# The substitution energy of lead-doped crystals that contain sulfur and a search for a target value

Among 10 lead-doped crystals that contain sulfur, I look for one with a substitution energy of 1.434 eV, allowing 0.100 eV either way. Each candidate is calculated separately with MACE-MPA-0+D3(BJ) in MACE. I start from the distance to the site's neighbours of each candidate, known from earlier calculations:

```
candidate   crystal structure                                                              defect  mean distance to neighbours (Å)
Hf2SnSe3S3               P3m1                                          Pb-doped, cell of 36 atoms                           2.6765
Sb2TeSeS                 P2/m                                          Pb-doped, cell of 40 atoms                           3.0869
Al4Se3S                  P3m1  Pb-doped, +3% biaxial strain in the (0001) plane, cell of 32 atoms                           2.7313
Sb2AsS2                  C2/m                                          Pb-doped, cell of 30 atoms                           2.9318
GaIn3Se3S                P3m1  Pb-doped, +3% biaxial strain in the (0001) plane, cell of 32 atoms                           2.7913
Sb2S3                    C2/m                                          Pb-doped, cell of 30 atoms                           2.7702
Ga3InSe2S2               P3m1                                          Pb-doped, cell of 32 atoms                           2.6288
LiGaS2                    R3m                                          Pb-doped, cell of 28 atoms                           2.7588
GaInSeS                  P3m1                                          Pb-doped, cell of 32 atoms                           2.6756
AlAgS2                   P3m1                                          Pb-doped, cell of 36 atoms                           2.7335
```

Among lead-doped crystals that contain sulfur, a larger distance to the site's neighbours mostly goes with a lower substitution energy, as earlier results show. This tells me which candidate to try.

I start with Pb-doped Al4Se3S, whose substitution energy comes out as 1.039 eV.

Since the value is too low, I choose a crystal with a smaller distance to the site's neighbours, namely Pb-doped Hf2SnSe3S3 at 2.6765 Å. Its result is 1.430 eV.

This candidate is the one I wanted, found after two runs.